The question was at which biaxial strain in its plane the electron affinity of BiSb3Te6 (single layer) reaches 4.69 eV, within 0.02 eV. It was answered by calculations with PBEsol in SIESTA. Only 0, +1, +2 and +3 % are available as settings for these runs.

The first run, at 0 %, gave 4.21 eV. Since the first run already used an extreme setting and its value came out too low, the search could only continue in one direction. The next run was made at +2 %, which gave 4.53 eV. The last two runs, joined by a straight line, reach the target at about +3.0 %. The run at +3 %, the nearest available setting, gave 4.69 eV. The target of 4.69 eV is met within the tolerance, so no further runs were needed.